# Control of the biaxial strain in the (0001) plane to set the minimum direct gap of BN (P6_3/mmc)

At which biaxial strain in the (0001) plane does BN (P6_3/mmc) attain a minimum direct gap of 3.63 eV (tolerance 0.01 eV)? This is addressed with rev-vdW-DF2 calculations performed in VASP 6.6.1. Calculations are available only at the following settings: -2.25, -1.5, -0.75 and 0 %.

An initial run at -0.75 % gives 3.58 eV. The result is below the target. A single run does not indicate the direction, so -2.25 % is tested next, giving 3.70 eV. From a straight line through the last two runs, the target lies at about -1.37 %. The run at -1.5 %, the closest available setting, gives 3.64 eV. With this result inside the tolerance, the search concludes after three runs.